The question addressed here is at which biaxial strain in the (0001) plane the density of TaAs (WC type) reaches 11.8 g/cm³, within 0.1 g/cm³, and calculations with GPAW 26.7.0 at the PBE level are used to answer it. Calculations are available only at -3, -1.5, 0, +1.5 and +3 %, so the answer has to be drawn from these settings.

Starting at 0 %, one obtains 12.1 g/cm³.

The result so far was too high, and since stretching a crystal usually lowers its density, the next run used +3 %, which gave 11.6 g/cm³.

On a linear estimate the target lies at about +1.8 %, and at +1.5 %, the nearest setting available, one obtains 11.8 g/cm³.

This value is within the tolerance of the target, so no further runs were needed, and the search was complete after three runs.